Question: which of 12 crystals that contain carbon has a static permittivity of 10.8, within 0.3? Method: PBEsol in VASP 6.6.1, one candidate per run. The minimum direct gaps of the candidates come from earlier calculations. They are as follows.

```
candidate	structure	minimum direct gap (eV)
LiBC	P6_3/mmc	1.34
SiGeSnCO8	Imm2	2.03
KCSN	Pbcm	4.00
K2ZnC2O6	R-3m	2.88
Si2CSO	Cc	2.76
SiC2N4	Pn-3m	4.23
GeCO4	I-4	5.17
Si5GeC6	P31m	2.19
ZnCdC2O6	R-3	4.04
K2SrC2O6	R-3m	3.93
Si4PbC5	I-4	2.34
SrC2	I4/mmm	2.26
```

For crystals that contain carbon, the static permittivity mostly falls as the minimum direct gap rises. Earlier results show this. The choice of the next candidate follows it. The first run is for LiBC. Its static permittivity is 17.2. This is too high. A crystal with a larger minimum direct gap is next: K2SrC2O6, with 3.93 eV. It gives 7.2. A straight line through the last two results puts the target at a minimum direct gap of about 3.00 eV. Of the candidates left, K2ZnC2O6 comes nearest, with 2.88 eV. It gives 8.7. The result is below the target. The next candidate should have a smaller minimum direct gap. Si5GeC6, at 2.19 eV, gives 10.7. The crystal meets the target. No further candidates are needed.